We require a crystal, from 13 crystals of space group P4/mmm, whose formation energy is -2.307 eV/atom (tolerance 0.100 eV/atom). Each candidate is calculated in turn with VASP at the r2SCAN level. Values of mean nearest-neighbour distance from earlier calculations are available for all candidates and are given here.

```
candidate	mean nearest-neighbour distance (Å)
SrAl2SnO6	1.99
TiNbAl2	2.82
Ba2SrSn3O9	2.22
NaYSn2O6	2.16
Mn4Ga5Ni	2.61
HfTiGe2O6	2.10
KRu2BiO6	2.10
Mg2ZnSnO4	2.26
NbAl6W	2.70
MgHfAl2O6	1.94
BaSrTa2O6	2.19
Ca2Ni2O5	2.00
Al9CuAg2	2.78
```

For crystals of space group P4/mmm, previous results indicate that the formation energy is mostly higher where the mean nearest-neighbour distance is larger. The choice of the next candidate follows this trend. First candidate: NbAl6W, giving a formation energy of -0.316 eV/atom. Since the value is too high, the search moves to a smaller mean nearest-neighbour distance and takes NaYSn2O6 (2.16 Å), which yields -2.263 eV/atom. That matches the target of -2.307 eV/atom, so this is the crystal being looked for.